Calculations with optB86b-vdW, performed in VASP 6.6.1, are used to determine the biaxial strain in the (10-10) plane at which Al2PN (P3m1) attains a volume per atom of 14.685 Å³, to within 0.020 Å³. The set of settings at which calculations were possible is limited to -2.25, -1.5, -0.75 and 0 %.

Calculated at 0 %, the value is 15.112 Å³. At this stage the result is too high. It is known that stretching a crystal usually gives it more volume, and the search therefore moves to -0.75 %. This setting gives 14.965 Å³. A straight line through the preceding two runs meets the target at approximately -2.18 %. Since -2.25 % is the nearest setting available, the calculation is made there, giving 14.676 Å³. Since this agrees with the target of 14.685 Å³ to within the tolerance, the search concludes after three runs.